# Finding the biaxial strain in the (001) plane at which Nb3CN2 (Pmmn) reaches a set density

The task is to find the biaxial strain in the (001) plane at which Nb3CN2 (Pmmn) has a density of 8.304 g/cm³, to within 0.010 g/cm³. I use PBE in Quantum ESPRESSO 7.5 for the runs. Calculations can be run at -3, -2, -1 and 0 %, but not at values in between or beyond these.

Starting at −1 %, I get 8.129 g/cm³.

The value so far is too low. Since stretching a crystal usually lowers its density, I moved to −2 %, which gave 8.215 g/cm³.

Drawing a straight line through the last two points, I expect the target at about −3.0 %. The run at −3 %, the nearest setting, gives 8.297 g/cm³.

The search is complete after three runs, as the result falls within the tolerance.